### BaSnO3 (cubic perovskite): finding the biaxial strain in the (001) plane that gives the wanted maximum zone-centre phonon frequency without LO shift

This page records a search for the biaxial strain in the (001) plane that brings the maximum zone-centre phonon frequency without LO shift of BaSnO3 (cubic perovskite) to 681 cm⁻¹ (tolerance 9 cm⁻¹), using r2SCAN in VASP. The only settings available for runs are -3, -2, -1 and 0 %.

The first run, at 0 %, gives 626 cm⁻¹.
Since the starting setting was already an extreme one and the result was too low, I could only move in one direction. The next run, with -2 %, gives 709 cm⁻¹.
By a straight line through the two latest results the target lies at about -1.3 %. At -1 %, the closest available, I get 666 cm⁻¹.
The two neighbouring settings -2 % and -1 % enclose the target of 681 cm⁻¹, but both results miss it by more than the tolerance. The best I have is -1 %, which gives 666 cm⁻¹. By linear interpolation, the target would sit at about -1.3 %.

Here are all the runs described above, in the order I made them.

\begin{tabular}{lr}
\hline
strain (\%) & max. phonon at Γ, no LO shift (cm⁻¹) \\
\hline
0 & 626 \\
-2 & 709 \\
-1 & 666 \\
\hline
\end{tabular}